# Strain along [001] under uniaxial stress as a control on the density of InPtSn (half-Heusler)

Using PBEsol in SIESTA 5.4.2, we look for the strain along [001] under uniaxial stress that brings the density of InPtSn (half-Heusler) to 10.581 g/cm³, allowing a tolerance of 0.007 g/cm³. It should be kept in mind that the calculations were restricted to 0, +1.2, +2.4 and +3.6 %.

At 0 %, the initial run returns 10.666 g/cm³.
The current value is too high, and the physics offers a clear guide here: stretching a crystal usually lowers its density. Following this, the search turns to +2.4 %, where the value is 10.597 g/cm³.
The change was in the right direction but too small, so we go on to +3.6 % and obtain 10.562 g/cm³.
It is not possible to reach 10.581 g/cm³ within the tolerance with the available settings. The two neighbouring settings +2.4 % and +3.6 % give results on either side of it, the closer being +2.4 % at 10.597 g/cm³. Taking a straight line between them, the target would correspond to about +2.9 %.